### Finding the biaxial strain in the (001) plane at which TiO2 (I4_1/amd) has the desired mean nearest-neighbour distance

Calculations with Buckingham, run in LAMMPS, are used to find the biaxial strain in the (001) plane that gives TiO2 (I4_1/amd) a mean nearest-neighbour distance of 1.9460 Å within 0.0030 Å. Runs may be made at -1.2, 0, +1.2 and +2.4 %. No other settings are possible.

At +2.4 %, the first calculation yields 1.9652 Å.

As stretching a crystal usually moves its atoms apart, and the present result is too high, the setting +1.2 % lies on the appropriate side. Its run gives 1.9471 Å.

This is within the tolerance, and the search ends here.